At which biaxial strain in the (0001) plane does Zn2GeSnO6 (R3) reach a strain normal to the plane of −0.529 %, within 0.100 %? This is determined by calculations with rigid-ion Morse in LAMMPS. The permitted settings are -1.5, -0.75, +0.75 and +1.5 %. No other values can be requested.

Starting value: 0.563 % at −0.75 %. The current value is too high. Since a crystal that is stretched in a plane usually gets thinner across it, the next setting is +0.75 %, which gives −0.540 %. This is within the tolerance, and the search ends. Interpolating between the calculated points gives about +0.735 % for exactly −0.529 %.